Here the aim is to find, among 12 films that contain platinum, one with a density of states near the Fermi level of 0.911 states/eV per atom, within 0.040 states/eV per atom. The calculations use PBE in Quantum ESPRESSO 7.5 and cover one candidate at a time.

Earlier calculations give the mean nearest-neighbour distance for every candidate. They are listed below.

```json
[
  {"candidate": "NiPtSiGe(010)", "crystal structure": "P2_1/m", "film": "7.2 Å", "mean nearest-neighbour distance (Å)": 2.33},
  {"candidate": "MnPtSb(110)", "crystal structure": "half-Heusler", "film": "4.4 Å", "mean nearest-neighbour distance (Å)": 2.57},
  {"candidate": "PdPtBiSb(11-20)", "crystal structure": "P3m1", "film": "4.3 Å", "mean nearest-neighbour distance (Å)": 2.66},
  {"candidate": "TiPtSiGe(100)", "crystal structure": "Pmn2_1", "film": "5.4 Å", "mean nearest-neighbour distance (Å)": 2.52},
  {"candidate": "AlPt(110)", "crystal structure": "CsCl type", "film": "10.9 Å", "mean nearest-neighbour distance (Å)": 2.61},
  {"candidate": "VPt2(010)", "crystal structure": "Immm", "film": "5.7 Å", "mean nearest-neighbour distance (Å)": 2.67},
  {"candidate": "NiPt3(111)", "crystal structure": "Cu3Au type", "film": "4.5 Å", "mean nearest-neighbour distance (Å)": 2.66},
  {"candidate": "MnFeCoPt(110)", "crystal structure": "P4mm", "film": "6.1 Å", "mean nearest-neighbour distance (Å)": 2.49},
  {"candidate": "PtRhPb4(110)", "crystal structure": "Cmme", "film": "7.6 Å", "mean nearest-neighbour distance (Å)": 2.84},
  {"candidate": "PtMo(100)", "crystal structure": "–", "film": "9 Å, Mo at the surface", "mean nearest-neighbour distance (Å)": 2.67},
  {"candidate": "Fe2NiPt(110)", "crystal structure": "Pmmm", "film": "8.6 Å", "mean nearest-neighbour distance (Å)": 2.51},
  {"candidate": "Pt2Si(101)", "crystal structure": "I4/mmm", "film": "9.9 Å", "mean nearest-neighbour distance (Å)": 2.42}
]
```

Earlier results for films that contain platinum show that those with a larger mean nearest-neighbour distance mostly have a higher density of states near the Fermi level. This guides the choice.

1. The first calculation is for NiPt3(111). Its density of states near the Fermi level is 1.850 states/eV per atom.
2. The result is too high. The next candidate is Pt2Si(101), with a smaller mean nearest-neighbour distance of 2.42 Å. It gives 0.310 states/eV per atom.
3. By a linear estimate, the target needs a mean nearest-neighbour distance of about 2.51 Å. Among the remaining crystals, Fe2NiPt(110) is closest (2.51 Å). It gives 0.887 states/eV per atom.

This crystal fits. Three runs were made in all.